### Pressure as a control on the lattice parameter c of Cs2PdC2 (P-3m1)

Which pressure gives Cs2PdC2 (P-3m1) a lattice parameter c of 5.302 Å, within 0.002 Å? We answer this with PET-OMat-S calculations in UPET 0.3.1. Runs are available at 0, 0.5, 1 and 2 GPa and at no other setting, so the answer must be one of these.

At 1 GPa, our first run yields 5.282 Å. So far the result is too low. We know that pressure usually shortens the lattice parameters. This points us to 0 GPa, and the run there gives 5.301 Å. With this value inside the tolerance, the search is complete after two runs.